## VMnCS (P3m1): biaxial strain in the (0001) plane required for a given net spin moment per atom

This report covers a search for the biaxial strain in the (0001) plane that gives VMnCS (P3m1) a net spin moment per atom of 0.45 μB within 0.01 μB, based on PBEsol calculations in GPAW 26.7.0. The search is confined to -1.2, 0, +1.2 and +2.4 %, since runs are possible at these settings only.

Starting at 0 %, the result is 0.42 μB. Since the value is too low and one run does not show the trend, the next run is at +2.4 %. Result: 0.48 μB. A straight line through the two latest points meets the target near +1.2 %, so +1.2 % is chosen. Result: 0.45 μB. This agrees with the target within tolerance, which ends the search.